The aim of this part of the work was to locate the biaxial strain in the (001) plane for which the density of ZnAg6Si (Pmm2) equals 9.274 g/cm³ within a tolerance of 0.010 g/cm³. The calculations were carried out with r2SCAN in the unnamed code. Since runs are possible only at 0, +0.75, +1.5 and +2.25 %, the answer is restricted to these values.

Starting at +0.75 %, we obtain 9.200 g/cm³. It is known that stretching a crystal usually lowers its density. As the current result was too low, this pointed to 0 % as the next setting, and the run there gave 9.269 g/cm³. The result is thus within the tolerance, and the search concluded after two runs in total.